Target: a defect formation energy of 7.85 eV, within 0.20 eV. The candidates are 9 point defects in crystals that contain nitrogen. We run MACE-MPA-0 calculations in MACE, one crystal after another. The table below shows the outward shift of the neighbours for each candidate. These values come from earlier calculations.

| candidate | crystal structure | defect | mean outward shift of neighbours (Å) |
|---|---|---|---|
| Al3GaIn2N6 | P3m1 | In-on-Al antisite (site 2 of 3), cell of 36 atoms | 0.21 |
| Zr2Ti3N5 | C2/m | Zr vacancy, cell of 29 atoms | 0.02 |
| Si3Ge3N8 | R3 | N vacancy (next to 1 Ge and 2 Si), cell of 27 atoms | −0.03 |
| Ta6CN2 | P-31m | Ta vacancy, cell of 26 atoms | 0.05 |
| LiMgN | Pnma | N vacancy, cell of 23 atoms | 0.10 |
| Al2PN | Cm | Al-on-P antisite, −2.25% biaxial strain in the (10-10) plane, cell of 32 atoms | −0.24 |
| Sc4AlN5 | C2/m | Sc vacancy (site 1 of 2), cell of 29 atoms | 0.14 |
| AlN | wurtzite | N vacancy, +1% biaxial strain in the (0001) plane, cell of 35 atoms | −0.07 |
| Al4GaInN6 | Cm | Al vacancy (site 4 of 4), cell of 35 atoms | 0.22 |

Among point defects in crystals that contain nitrogen, a larger outward shift of the neighbours mostly goes with a higher defect formation energy. This comes from earlier results. It helps us pick the next candidate.

For the Al-on-P antisite in Al2PN, the first candidate, we get 1.93 eV.

This is too low. So we pick a crystal with a larger outward shift of the neighbours: the Sc vacancy in Sc4AlN5, at 0.14 Å. It gives 7.77 eV.

This crystal matches the target within the tolerance. The search is done.